We ask which of 11 crystals of space group Cc that contain oxygen has a formation energy of -0.771 eV/atom, within 0.070 eV/atom. The formation energy is calculated with PBE in GPAW 26.7.0, one candidate at a time.

Each candidate's mean nearest-neighbour distance is known from earlier calculations. These values are shown below.

| candidate | mean nearest-neighbour distance (Å) |
|---|---|
| TiSiN2O | 1.7256 |
| Si2CSO | 1.7977 |
| SiGeN2O | 1.7158 |
| SiO2 | 1.6320 |
| SiGeO4 | 1.6825 |
| Ge2CSO | 1.9295 |
| SiGeCSO | 1.8276 |
| Cu2SnO3 | 1.9564 |
| GeCO4 | 1.5204 |
| SiSnN2O | 1.7534 |
| ZrSiN2O | 1.7435 |

The choice of candidates is guided by earlier results for crystals of space group Cc that contain oxygen, in which a larger mean nearest-neighbour distance usually came with a higher formation energy.

We begin with Ge2CSO, for which the calculation gives -0.153 eV/atom.

As the value is too high, the next candidate should have a smaller mean nearest-neighbour distance. For SiGeCSO, with 1.8276 Å, the calculation gives -0.466 eV/atom.

The last two results, joined by a straight line, point to a mean nearest-neighbour distance of about 1.7283 Å. We take TiSiN2O, whose mean nearest-neighbour distance of 1.7256 Å is closest, and obtain -1.635 eV/atom.

From a linear estimate based on the last two results, the target should lie at a mean nearest-neighbour distance near 1.8010 Å. The nearest remaining candidate, Si2CSO at 1.7977 Å, gives -0.800 eV/atom.

The search thus ends with this crystal, which matches the target of -0.771 eV/atom within the tolerance. In total it took four runs.